Screening crystals that contain chlorine by electronic permittivity

We want a crystal with an electronic permittivity of 4.001, within 0.070, from a list of 10 crystals that contain chlorine. Method: PBE, program: unnamed code, one candidate per run.

For a start, here is the minimum direct gap of each candidate from earlier calculations.

\begin{tabular}{lrr}
\hline
candidate & structure & minimum direct gap (eV) \\
\hline
LuClO & P4/nmm & 4.5 \\
Cs2PtCl6 & Fm-3m & 2.0 \\
Cs2RbCl3 & I4/mmm & 4.8 \\
PbCl2 & rutile & 3.2 \\
Cs3RbPt2Cl12 & P-4m2 & 2.0 \\
InTlBrCl & P4mm & 1.8 \\
Cs2LiYCl6 & Fm-3m & 4.9 \\
Na4MgTe2Cl2 & I4/mmm & 1.4 \\
SrMgCl4 & Cmc2\_1 & 4.9 \\
Sr2SiN2Cl2 & C2/m & 3.1 \\
\hline
\end{tabular}

In earlier results for crystals that contain chlorine, those with a larger minimum direct gap mostly showed a lower electronic permittivity. So we lean on the minimum direct gap when choosing.

Run 1 is LuClO, and the electronic permittivity comes out as 3.571. Below target. Next is PbCl2, with a smaller minimum direct gap (3.2 eV). Result: 4.015. That matches 4.001 within the tolerance, so this is our crystal.